Tuning the lattice parameter a of LiAl (Fd-3m): a search over pressure

This entry records a search for the pressure that brings the lattice parameter a of LiAl (Fd-3m) to 5.9923 Å, with a tolerance of 0.0200 Å. Each run uses r2SCAN in VASP. Results can only be obtained for 0, 4, 8 and 12 GPa.

The initial calculation, at 0 GPa, returns 6.3287 Å.
At this stage the result is too high. It is known that pressure usually shortens the lattice parameters, so the search moved to 4 GPa, which gave 6.1882 Å.
On a linear estimate from the two latest runs, the target lies near 9.6 GPa. The nearest setting is 8 GPa, giving 6.0730 Å.
A straight line through the last two runs reaches the target at about 10.8 GPa. The nearest available setting is 12 GPa, which gives 5.9829 Å.
As this is within the tolerance around the target, the search ends.